The question is which of 10 crystals that contain indium has a bulk modulus of 61 GPa, within 4 GPa. The bulk modulus is calculated with PET-OMAD-S+D3(BJ) in UPET, one candidate at a time.

The table below lists the candidates together with their formation energy, taken from earlier calculations.

| candidate | formation energy (eV/atom) |
|---|---|
| AlIn4As5 (R3m) | -0.16 |
| In6Sb2As3P (P31m) | -0.07 |
| Al2In3As5 (Imm2) | -0.21 |
| InCuTe2 (I-42d) | -0.12 |
| ScGa2In3P6 (Cm) | -0.31 |
| ScIn2N3 (Cmc2_1) | -0.65 |
| AlIn3Sb2As2 (Fmm2) | -0.07 |
| LiInCd2Se4 (I-42m) | -0.64 |
| Al2GaInSb4 (P1) | -0.02 |
| ScGa2In3N6 (C2/m) | -0.39 |

The choice was guided by earlier results for crystals that contain indium, in which a higher formation energy usually accompanied a lower bulk modulus.

A calculation for AlIn3Sb2As2, the first candidate, yields 54 GPa. Since the value falls short of the target, the next candidate is InCuTe2, whose formation energy is lower at -0.12 eV/atom. Its result is 55 GPa. A linear estimate from the two latest results places the target near a formation energy of -0.42 eV/atom. The nearest remaining crystal is ScGa2In3N6 (-0.39 eV/atom), which yields 208 GPa. A straight line through the last two results puts the target at a formation energy of about -0.13 eV/atom. Of the remaining candidates, AlIn4As5 comes closest with -0.16 eV/atom, and it gives 62 GPa. This crystal is therefore the one that was sought, and the search ended there.